Question: at which pressure does the lattice parameter b of HfTa2VO8 (C222) reach 9.5062 Å, within 0.0400 Å? We answer this with PBEsol calculations in VASP 6.6.1. Runs are only possible at 0, 3, 6, 9 and 12 GPa.

Run 1 is at 0 GPa and gives 9.8663 Å. The search stands at a value that is too high. It is known that pressure usually shortens the lattice parameters. Following that, the next setting is 3 GPa. It gives 9.7101 Å. A linear estimate from the last two points puts the target near 6.9 GPa. We run 6 GPa, the closest setting. It gives 9.5140 Å. That is within the tolerance of the target. The search ends here.